Let's find, for MoSiC2 (P3m1), the pressure at which the lattice parameter a is 3.0665 Å, allowing 0.0040 Å either way. The calculations are done with PET-MAD-S 1.6 in UPET 0.3.1. Before guessing, remember that the setting can only be 0, 4, 8, 12 and 16 GPa, because those are the runs we are able to do.

Our first run is at 0 GPa, and it returns 3.0906 Å. So far the result is too high. We know that pressure usually shortens the lattice parameters. That points us to 8 GPa, which comes out at 3.0494 Å. Drawing a straight line through these two points, the target falls at roughly 4.7 GPa. We go to 4 GPa, the closest setting we can use, and get 3.0690 Å. Close enough to 3.0665 Å, and the search ends after three runs.

To keep track, the table below lists every run in the order we made them.

| pressure (GPa) | a (Å) |
|---|---|
| 0 | 3.0906 |
| 8 | 3.0494 |
| 4 | 3.0690 |